Among 12 crystals of two elements, one with an onset of strong absorption of 2.4 eV is sought, within 0.3 eV. The candidates are calculated one by one with HSE06 in VASP. For reference, the table gives the minimum direct gap of all candidates. The numbers are from earlier calculations.

```
candidate    structure  minimum direct gap (eV)
BeS           P4_2/mnm                    4.944
In2S3               Cc                    2.726
SiC        zinc blende                    5.768
FeSi             P2_13                    1.525
SiO2            P3_221                    8.033
BP         zinc blende                    4.383
PbTe         NiAs type                    0.501
Mg2C3             Pnnm                    3.546
MgSe         rock salt                    3.602
TiO2          I4_1/amd                    4.028
BeO           P4_2/mnm                    9.245
BAs        zinc blende                    4.145
```

Candidates are chosen with one trend in mind. In earlier results for crystals of two elements, those with a larger minimum direct gap mostly show a higher onset of strong absorption.

The search starts with SiO2. The result is 9.6 eV. The result is above the target. The next candidate should have a smaller minimum direct gap. That is PbTe, at 0.501 eV, which gives 1.9 eV. From a straight line through the last two results, the minimum direct gap should be about 0.990 eV. FeSi, with 1.525 eV, is the nearest one left. It gives 2.3 eV. This matches the target of 2.4 eV within the tolerance. The search ends with this crystal.